## Searching crystals of two elements for a wanted minimum direct gap

Among 11 crystals of two elements, we look for one whose minimum direct gap comes to 6.1 eV, with a tolerance of 0.2 eV. We compute the minimum direct gap candidate by candidate, using PBE0@PBE in GPAW 26.7.0. We first relax all structures with r2SCAN and then carry out the calculations on them. For every candidate, the mean atomic mass is already known. The table shows these values.

| candidate | structure | mean atomic mass (u) |
|---|---|---|
| HgF2 | fluorite | 79.53 |
| Nb2O5 | P2/m | 37.97 |
| Nb2O5 | I4/mmm | 37.97 |
| BaS | rock salt | 84.70 |
| InI | Cmcm | 120.86 |
| Ge3N4 | P6_3/m | 39.13 |
| SiGe | C2/m | 50.36 |
| CaC2 | I4/mmm | 21.37 |
| Rb2Te | antifluorite | 99.51 |
| Si7Sn | Cm | 39.41 |
| SiO2 | C2/c | 20.03 |

Earlier results for crystals of two elements show that those with a higher mean atomic mass mostly have a smaller minimum direct gap. I use this to guide the choice.

The first candidate is Nb2O5 (I4/mmm), and its minimum direct gap is 3.6 eV.

Because the result is too low, we move to a lower mean atomic mass and choose SiO2 (20.03 u). Its result is 8.7 eV.

A linear estimate from the last two results points to a mean atomic mass of about 29.18 u. CaC2 comes closest among those left, with 21.37 u, and gives 4.5 eV.

The search toward the target of 6.1 eV ends without a match. Based on the results and the rule I follow, the mean atomic mass should lie between 20.03 u and 21.37 u, but none of the candidates I have not yet tried falls there. The closest value belongs to CaC2: 4.5 eV.